Share of Na replaced by Li required for a target volume per atom in NaRhO2 (R-3m)

At which share of Na replaced by Li does the volume per atom of NaRhO2 (R-3m) reach 9.8 Å³, within 0.1 Å³? Calculations with PET-OMAD-S in UPET answer this. The available settings are limited to 0, 33.3, 66.7 and 100 %.

Starting at 0 % gives a value of 10.7 Å³.
With the extreme setting, the first result was too high. The search therefore continued on the one remaining side with 33.3 %, which gave 10.3 Å³.
A linear estimate from the last two results puts the target near 75 %. The closest setting is 66.7 %, which gives 9.9 Å³.
This lies within the tolerance of the target, so the search ends.

Below, each run appears in the order in which it was made.

\begin{tabular}{lr}
\hline
share replaced (\%) & volume per atom (Å³) \\
\hline
0 & 10.7 \\
33.3 & 10.3 \\
66.7 & 9.9 \\
\hline
\end{tabular}